Which of 12 crystals of space group C2 has a minimum direct gap of 2.359 eV, within 0.200 eV? To answer this, the minimum direct gap of one candidate after another is calculated with r2SCAN in the unnamed code. The table below gives the volume per atom of each candidate, taken from earlier calculations.

| candidate | volume per atom (Å³) |
|---|---|
| Li4TiCO6 | 9.9 |
| TiSiO4 | 17.5 |
| NaLiIn4Ag2S8 | 24.7 |
| In4SeS5 | 22.9 |
| K2Ag2SiGeO6 | 14.5 |
| Si5Ge7 | 21.6 |
| ScGaSi2O7 | 10.8 |
| In2Ag2TeSe3 | 29.5 |
| Ge2Se3S | 27.2 |
| In2Ag2SeS3 | 25.4 |
| Cd6TeS5 | 26.8 |
| Sn2CO6 | 12.0 |

Previous work on crystals of space group C2 indicates that a larger volume per atom usually accompanies a smaller minimum direct gap. This relation helps decide which candidate to try next.

The search starts with Si5Ge7. Its calculated minimum direct gap is 0.881 eV.

Since the last result is too low, K2Ag2SiGeO6 is chosen next for its smaller volume per atom of 14.5 Å³. The calculation gives 1.814 eV.

A straight line through the last two results puts the target at a volume per atom of about 10.4 Å³. Of the candidates left, ScGaSi2O7 (10.8 Å³) comes nearest, and it gave 4.877 eV.

Joining the last two results with a straight line points to a volume per atom of about 13.8 Å³. Among those still untried, Sn2CO6 (12.0 Å³) is nearest, and its result is 2.432 eV.

This crystal is therefore the one that was looked for, and the search ends here.